At which pressure does NaCl (rock salt) reach a minimum direct gap of 6.75 eV, within 0.06 eV? HSE06 calculations in VASP answer this. Each structure was first relaxed with PBEsol. Runs are possible only at 0, 2, 4, 6 and 8 GPa.

At 0 GPa: 6.61 eV. Since the first run, at an end setting, already gave a value that is too low, only one side is left. Next: 2 GPa, giving 6.90 eV. The search ends without a match. The results for 0 GPa and 2 GPa enclose 6.75 eV, yet both miss the tolerance, 0 GPa being closer with 6.61 eV. A straight line gives about 1.0 GPa.